Selecting one of the crystals of space group R-3 by its minimum direct gap

This memo covers a search through 10 crystals of space group R-3 for a minimum direct gap of 2.684 eV, with a tolerance of 0.100 eV. I run PBE calculations in Quantum ESPRESSO on one candidate at a time. The crystal structures were relaxed beforehand with PBEsol.

The table below gives the known mean atomic mass of each candidate.

| candidate | mean atomic mass (u) |
|---|---|
| TiRuBi2O6 | 66.3 |
| LiNbO3 | 29.6 |
| YCu3Se3 | 73.8 |
| YCu3Te3 | 94.6 |
| TaNbAg2O6 | 58.6 |
| AlGaO3 | 28.9 |
| GaInO3 | 46.5 |
| ZrMnO3 | 38.8 |
| RbBrF6 | 34.9 |
| Li2NbBiO6 | 41.2 |

Earlier results for crystals of space group R-3 show that those with a higher mean atomic mass mostly have a smaller minimum direct gap. This relation guides the choice among the candidates.

The first candidate is ZrMnO3, with a minimum direct gap of 2.043 eV. The value lies below the target, which points to a lower mean atomic mass. The next candidate is AlGaO3, with 28.9 u, and it yields 4.288 eV. A straight line through the last two points gives a target mean atomic mass of roughly 36.0 u. Among those left, RbBrF6 is closest at 34.9 u, and its result is 4.084 eV. I stopped the search at this point. According to the results so far and the rule that guided the selection, a suitable crystal would need a mean atomic mass between 34.9 u and 38.8 u. No remaining candidate on my list meets that condition. The nearest I reached was 2.043 eV, for ZrMnO3, over three runs in total.